At which pressure does the lattice parameter c of PtSiSnC (P3m1) come to 13.923 Å, within 0.006 Å? To answer this, PBE calculations are run in the unnamed plane-wave code at several settings. The set of settings for which runs can be carried out is fixed to 0, 3, 6, 9 and 12 GPa.

At 12 GPa, the first calculation gives 13.897 Å.

A result that is too low can be corrected with a known relation, namely that pressure usually shortens the lattice parameters. Following it, the search continues at 9 GPa, which gives 13.926 Å. This value matches 13.923 Å within the tolerance, which ends the search.